## Finding the biaxial strain in its plane that gives CdMoTeO6 (single layer) the wanted band gap

At which biaxial strain in its plane does the band gap of CdMoTeO6 (single layer) reach 3.182 eV, within 0.004 eV? We answer this with calculations using LDA in GPAW 26.7.0. One practical point before we go on: calculations can be done only at 0, +0.5, +1 and +1.5 %.

For a start, we try +1.5 %, which gives 3.270 eV.

Here is what we know so far: the first run used the end of the range, and its value is too high. The remaining settings all lie on one side of it. Trying +1 % next, we get 3.243 eV.

With a straight line through the two latest results, we expect the target near -0.13 %. The nearest setting we have is 0 %, and there we get 3.183 eV.

Good, that lies within the tolerance of the target value. The search ends here.